We seek, among 10 films with (11-20) faces that contain phosphorus, one whose electron affinity is 3.699 eV within 0.040 eV, calculating the electron affinity of one candidate at a time with PBE in GPAW 26.7.0. Before these calculations, the structures had been relaxed with PBEsol.

The band gap of each candidate is known from earlier calculations:

| candidate | crystal structure | film | band gap (eV) |
|---|---|---|---|
| ZnGaPS(11-20) | R3m | 3.8 Å | 2.5 |
| Cd2Si2AsP3(11-20) | – | 8 Å, As at the surface | 0.5 |
| ZnSiP2(11-20) | R3m | 3.8 Å | 1.5 |
| Ga2In2AsP2N(11-20) | – | 8 Å, N at the surface | 1.0 |
| Ga2SbP(11-20) | P3m1 | 8.1 Å | 1.1 |
| GaP(11-20) | wurtzite | 7.7 Å | 1.8 |
| Al2InP3(11-20) | P3m1 | 4.0 Å | 2.2 |
| CdGeAsP(11-20) | R3m | 8.1 Å | 0.2 |
| Al2PN(11-20) | R3m | 6.9 Å | 1.4 |
| Al2SbP(11-20) | R3m | 8.2 Å | 0.9 |

Trend for films with (11-20) faces that contain phosphorus from earlier results: larger band gap, mostly smaller electron affinity. The candidates are chosen accordingly.

First, Al2SbP(11-20). Result: 4.076 eV. Too high. Next candidate, larger in band gap: ZnSiP2(11-20) (1.5 eV), with 4.209 eV. The result for ZnSiP2(11-20) moved away from the target, against the rule of thumb. So band gap is not all that counts. The search continues. Since the last result is too high, the next candidate has a larger band gap: ZnGaPS(11-20), at 2.5 eV, giving 3.300 eV. Estimate (straight line, last two results): band gap of 2.1 eV. Remaining candidate closest to it: Al2InP3(11-20), 2.2 eV. Result: 3.560 eV. Linear estimate from the last two results: band gap about 2.0 eV. Closest remaining candidate: GaP(11-20), at 1.8 eV. Result: 3.693 eV. The result matches the target 3.699 eV, so this is the crystal looked for. The search stops after five runs.